## Search for a target formation energy among crystals of space group R-3m

Which of 10 crystals of space group R-3m comes to a formation energy of -0.530 eV/atom, within 0.050 eV/atom, was determined through successive PBEsol calculations in VASP 6.6.1, one candidate per run. For each candidate, the mean nearest-neighbour distance had already been calculated. These values are as follows.

\begin{tabular}{lr}
\hline
candidate & mean nearest-neighbour distance (Å) \\
\hline
NiSnTe2 & 2.7523 \\
RuRe & 2.7028 \\
Bi2Se3 & 2.8910 \\
Ga4As3 & 2.6063 \\
Hf4VC5 & 2.2463 \\
LiBiS2 & 2.7219 \\
Nb3V2N5 & 2.1133 \\
Mg2Ni3P & 2.4064 \\
Al4AsP3 & 2.5165 \\
Zr2TiNb2N5 & 2.1937 \\
\hline
\end{tabular}

Among crystals of space group R-3m, a larger mean nearest-neighbour distance has in earlier results mostly gone with a higher formation energy, which served as a guide in choosing the next candidate.

The search begins with Ga4As3, which gives -0.055 eV/atom. As the value is above the target, Mg2Ni3P is chosen next for its smaller mean nearest-neighbour distance of 2.4064 Å, and it gives -0.523 eV/atom. This crystal is therefore the one that was sought, and the search ended there.